# Picking one of the crystals that contain sulfur by its effective hole mass

The goal is to find which of 9 crystals that contain sulfur has an effective hole mass of 0.21 mₑ, within 0.05 mₑ. The effective hole mass is calculated with PBE+D3 in GPAW 26.7.0, one candidate at a time. The structures used here come from an earlier relaxation with PBE. For each candidate, the minimum direct gap is already known from earlier work. The table shows these values.

```json
[
  {"candidate": "Au2PbS3", "structure": "Cc", "minimum direct gap (eV)": 0.38},
  {"candidate": "ZnHg2S3", "structure": "C2", "minimum direct gap (eV)": 1.61},
  {"candidate": "Cs2CdAu4S4", "structure": "Ibam", "minimum direct gap (eV)": 2.14},
  {"candidate": "Ca2Zn2SeS3", "structure": "P3m1", "minimum direct gap (eV)": 1.57},
  {"candidate": "Zn2Be2SeS3", "structure": "P3m1", "minimum direct gap (eV)": 2.03},
  {"candidate": "GaCuSeS", "structure": "Cc", "minimum direct gap (eV)": 0.36},
  {"candidate": "Li2CuTeS3I", "structure": "Cm", "minimum direct gap (eV)": 1.22},
  {"candidate": "SiGeS4", "structure": "P2_1", "minimum direct gap (eV)": 1.90},
  {"candidate": "Na2LiS3", "structure": "Amm2", "minimum direct gap (eV)": 1.62}
]
```

The choice of candidate follows earlier results. For crystals that contain sulfur, the minimum direct gap and the effective hole mass mostly rise together.

First, Na2LiS3 is calculated. The result is 0.93 mₑ.

The value lies above the target. A crystal with a smaller minimum direct gap is therefore next. This is Li2CuTeS3I, at 1.22 eV. The result is 0.78 mₑ.

The last result is above the target. So I looked for a smaller minimum direct gap. Au2PbS3 has a minimum direct gap of 0.38 eV and gives 0.39 mₑ.

Since the value is too high, the search moves to a smaller minimum direct gap. The next candidate is GaCuSeS, with 0.36 eV. It gives 0.21 mₑ.

The target of 0.21 mₑ is met within the tolerance. The search over crystals took four runs.